This section determines the biaxial strain in the (0001) plane at which the band gap of Li2NbBiO6 (R-3) reaches 2.929 eV, within 0.005 eV. The question is answered by calculations with HSE06@PBE in GPAW. The calculations rest on crystal structures obtained beforehand by relaxation with PBEsol. Calculations can be performed only at the following settings: 0, +0.8, +1.6 and +2.4 %.

The search begins at 0 %, where the result is 2.986 eV. Because the initial run employed an extreme setting and its result exceeded the target, the search can continue in one direction only. The setting +0.8 % is taken next and yields 2.943 eV. The last run approached the target but did not reach it. Continuing in the same direction, a calculation at +1.6 % returns 2.917 eV. Although the results for the adjacent settings +0.8 % and +1.6 % enclose the target of 2.929 eV, both lie outside the tolerance. Of the two, +1.6 % gives the closer value, 2.917 eV. On a linear interpolation the target would be reached at about +1.23 %.